## Picking a crystal by its density of states near the Fermi level from films that contain tantalum

Our task is to find, among 14 films that contain tantalum, a crystal whose density of states near the Fermi level is 0.567 states/eV per atom, within 0.030 states/eV per atom. We use PBEsol in GPAW and calculate one candidate after another. From earlier calculations we already know the mean nearest-neighbour distance of each candidate. Here they are:

| candidate | crystal structure | film | mean nearest-neighbour distance (Å) |
|---|---|---|---|
| TaVC2(10-10) | R-3m | 4.4 Å | 2.020 |
| TaVP2(100) | Imm2 | 6.4 Å | 2.353 |
| TiTa2C3(110) | I4/mmm | 8.8 Å | 2.108 |
| TaSi3C4(11-20) | P3m1 | 7.8 Å | 1.866 |
| TaWSi(010) | – | 9 Å, Ta at the surface | 2.535 |
| Ta2NbP3(10-10) | P-62m | 14.8 Å | 2.494 |
| ScTaB2(100) | Pmn2_1 | 9.4 Å | 2.070 |
| TaNb(110) | CsCl type | 9.3 Å | 2.748 |
| TiTaSi4(010) | Amm2 | 3.5 Å | 2.476 |
| TaW2(001) | – | 14 Å, W at the surface | 2.712 |
| Ta3SiGe5(001) | C2 | 6.7 Å | 2.648 |
| TaB2(11-20) | – | 9 Å, Ta at the surface | 1.978 |
| Ta5Ge6As4(0001) | – | 11 Å, As at the surface | 2.636 |
| TaMn2Al(110) | Heusler | 8.4 Å | 2.530 |

We can use a trend seen in earlier results for films that contain tantalum. Those with a larger mean nearest-neighbour distance mostly have a higher density of states near the Fermi level, which tells us where to look.

For TaMn2Al(110), the first one we try, the density of states near the Fermi level is 0.932 states/eV per atom. Too high. So we look for a smaller mean nearest-neighbour distance and choose ScTaB2(100), at 2.070 Å. Its result is 0.547 states/eV per atom. This is the one we were after, with the target of 0.567 states/eV per atom met, and the search ends after two runs.